Target for this search: a lattice parameter a of 5.188 Å for FeNi2Pt (Cmmm), within 0.003 Å, set by choosing the share of Ni replaced by Pd. The runs are done with PET-OMat-S in UPET 0.3.1. Runs are possible only at the following settings: 0, 6.25, 12.5 and 25 %.

A first run at 25 % comes out at 5.242 Å. Starting from an end setting gave a result that is too high. The search therefore proceeds in the one direction left open, to 12.5 %, where the result is 5.217 Å. Going further in the same direction, the run at 6.25 % gives 5.204 Å. The last change moved toward the target without reaching it, and 0 %, further on, gives 5.190 Å. After four runs, 0 % gives 5.190 Å, which is close enough to 5.188 Å.